Among 11 crystals that contain carbon, I look for one whose minimum direct gap is 7.167 eV within 0.200 eV. Each candidate gets its own MS2 calculation in GPAW. The geometries come from a prior relaxation carried out with r2SCAN.

For every candidate, the mean atomic mass is known in advance and given below.

| candidate | mean atomic mass (u) |
|---|---|
| SiCO4 (P321) | 17.3 |
| NaCNO (R3m) | 16.3 |
| CO2 (P6_222) | 14.7 |
| ScAl3C3 (P6_3/mmc) | 23.1 |
| LiCSN (R3m) | 16.3 |
| CO2 (rutile) | 14.7 |
| TiSiC2 (P-4m2) | 25.0 |
| HfSnC2 (P-4m2) | 80.3 |
| AgCSN (R3m) | 41.5 |
| SiC (P6_3mc) | 20.0 |
| Si5SnC6 (P3m1) | 27.6 |

Earlier results for crystals that contain carbon show that those with a higher mean atomic mass mostly have a smaller value of minimum direct gap. I use this to choose the next candidate.

I start with NaCNO, which gives 4.999 eV.

The result is below the target. Next is CO2 (P6_222), with a lower mean atomic mass of 14.7 u, which gives 7.209 eV.

That matches the target of 7.167 eV within the tolerance, and I stop after two runs.